### Adjustment of strain along [010] under uniaxial stress to reach the required density of HfTi3O8 (C2/m)

Calculations with PBEsol in VASP 6.6.1 were run to find the strain along [010] under uniaxial stress that brought the density of HfTi3O8 (C2/m) to 5.751 g/cm³ within 0.006 g/cm³. Runs were possible only at -3, -1.5, 0, +1.5 and +3 %.

The first run, at +3 %, gave 5.696 g/cm³. Because stretching a crystal usually lowers its density, and because the value so far was too low, the search continued with +1.5 %. This run gave 5.721 g/cm³. A linear estimate from the last two results put the target at about -0.3 %. The run was made at 0 %, the closest setting, and gave 5.748 g/cm³. This was within the tolerance, and the search ended after three runs.